I sought the strain along [0001] under uniaxial stress at which the mean nearest-neighbour distance of In3As2P (P3m1) comes to 2.618 Å with a tolerance of 0.001 Å, running PBE calculations in VASP 6.6.1 at several settings. The available data are limited to the settings -2, -1, 0, +1 and +2 %.

The run at 0 %, with which I began, gives 2.629 Å. The value so far is too high. Since stretching a crystal usually moves its atoms apart, I move to -1 %, which gives 2.624 Å. Drawing a straight line through the two most recent points, I expect the target at about -2.2 %. The nearest setting I can use is -2 %, giving 2.618 Å. The result falls within the tolerance, and three runs were enough to reach it.